# The maximum zone-centre phonon frequency without LO shift of crystals that contain selenium and the search for a wanted value

Among 10 crystals that contain selenium, the task is to identify a crystal whose maximum zone-centre phonon frequency without LO shift equals 208.5 cm⁻¹ within 5.0 cm⁻¹. Each candidate in turn is calculated with PBE+D3(BJ) in VASP. The mean nearest-neighbour distance of each candidate, known from earlier calculations, is listed in the table below.

| candidate | structure | mean nearest-neighbour distance (Å) |
|---|---|---|
| Hf3SeS5 | R3 | 2.5479 |
| HfTaSe4 | P2/m | 2.6131 |
| Hf3Se2S4 | P3m1 | 2.5645 |
| Zr3HfSe6S2 | Pm | 2.6119 |
| Sb2Se3 | R-3m | 2.8361 |
| TiSnSe4 | P-3m1 | 2.6733 |
| Mo2Te3Se | P3m1 | 2.6572 |
| BiSbTe2Se | P2/m | 3.0065 |
| TiSnSeS3 | P3m1 | 2.5167 |
| HfPtSe4 | P-3m1 | 2.5915 |

For crystals that contain selenium, it is known from earlier results that the mean nearest-neighbour distance and the maximum zone-centre phonon frequency without LO shift mostly move in opposite directions: those with a larger mean nearest-neighbour distance tend to have a lower maximum zone-centre phonon frequency without LO shift. This served as a guide in choosing. The first calculation is made for Hf3Se2S4 and gives 324.1 cm⁻¹. This is too high, so a crystal with a larger mean nearest-neighbour distance is tried next: Sb2Se3, whose mean nearest-neighbour distance is 2.8361 Å. It gives 207.3 cm⁻¹. This value meets the target within the tolerance, so this crystal is the one being looked for.